We sought which of 8 films with (10-10) faces has an electron affinity of 3.19 eV, within 0.05 eV, calculating the electron affinity one candidate at a time with RPBE in SIESTA. The geometries were taken from earlier relaxations performed with PBE.

Table entries below give the band gap of each candidate as known from earlier calculations.

| candidate | crystal structure | film | band gap (eV) |
|---|---|---|---|
| MgCdSe2(10-10) | P6_3mc | 3.7 Å | 2.526 |
| BP(10-10) | wurtzite | 11.1 Å | 0.655 |
| Mg3Cd3Te2SeS3(10-10) | P31m | 6.5 Å | 2.377 |
| BN(10-10) | wurtzite | 13.3 Å | 3.891 |
| Ca2PbF6(10-10) | P-3m1 | 3.5 Å | 4.061 |
| GaAs(10-10) | wurtzite | 10.6 Å | 1.078 |
| TlBiTe2(10-10) | R-3m | 6.6 Å | 0.148 |
| InN(10-10) | wurtzite | 12.4 Å | 0.351 |

For films with (10-10) faces, earlier results indicate that the electron affinity is mostly smaller where the band gap is larger. We use this to guide the choice.

The search starts with Ca2PbF6(10-10), which yields an electron affinity of 3.09 eV. Since the result falls short of the target, we moved to a smaller band gap and calculated BN(10-10) (3.891 eV), obtaining 2.48 eV. The result for BN(10-10) runs counter to the rule of thumb and lies further from the target, so the band gap does not settle the matter by itself. As the result is too low, Mg3Cd3Te2SeS3(10-10) was taken next because of its smaller band gap, 2.377 eV, and it gives 3.32 eV. On a linear estimate from the two most recent results, the target corresponds to a band gap near 2.611 eV. The closest remaining candidate is MgCdSe2(10-10), at 2.526 eV. Its result is 3.21 eV. The search therefore ends with this crystal, which is the one that was sought.